The goal is a strain normal to the plane of −1.28 %, within 0.30 %, for Mg2SiO4 (P-3m1). The setting to adjust is the biaxial strain in the (10-10) plane, and each run uses PBEsol in VASP 6.6.1. The settings that can be run are -3, -1.5, +1.5 and +3 %, and nothing in between.

The first run, at +3 %, gives −2.09 %. So far the result is too low, and it is known that a crystal that is stretched in a plane usually gets thinner across it. The search therefore continues with −1.5 % and obtains 1.36 %. The last two runs, joined by a straight line, point to about +1.9 %. At +1.5 %, the nearest setting available, the result is −1.13 %. The target of −1.28 % is now met within the tolerance, and the search is complete.